# Screening films that contain fluorine by ionisation energy

We calculate the ionisation energy of 10 films that contain fluorine one after another, with PBE in CP2K, until one lands within 0.100 eV of 5.715 eV. These calculations use structures relaxed earlier with r2SCAN. From earlier calculations, the candidates have the following band gaps:

\begin{tabular}{lrrr}
\hline
candidate & crystal structure & film & band gap (eV) \\
\hline
Li2TiF6(001) & P4\_2/mnm & 18.1 Å & 4.57 \\
NaBF4(001) & Cmcm & 6.9 Å & 7.84 \\
Rb2SiF6(110) & Fm-3m & 12.2 Å & 6.64 \\
LiF(110) & rock salt & 4.3 Å & 5.74 \\
BaSrF4(100) & P4/nmm & 6.3 Å & 5.25 \\
K2SiF6(110) & Fm-3m & 11.4 Å & 6.94 \\
Li2VO2F(110) & C2/m & 7.9 Å & 0.50 \\
K2TiF6(10-10) & P-3m1 & 19.8 Å & 4.92 \\
BaClF(100) & P4/nmm & 6.5 Å & 4.55 \\
KSrCO3F(11-20) & P-6m2 & 5.2 Å & 3.46 \\
\hline
\end{tabular}

Earlier results on films that contain fluorine guide the selection. Where the band gap is larger, the ionisation energy is mostly higher as well. The first candidate is Rb2SiF6(110), with an ionisation energy of 8.059 eV. The result exceeds the target. We move to a smaller band gap and pick KSrCO3F(11-20) (3.46 eV), which gives 5.167 eV. By a straight line through the last two results, the target lies near a band gap of 4.06 eV. Closest among those left is BaClF(100) with 4.55 eV, and it gives 5.700 eV. The value falls within the tolerance, which makes this the crystal the search looks for.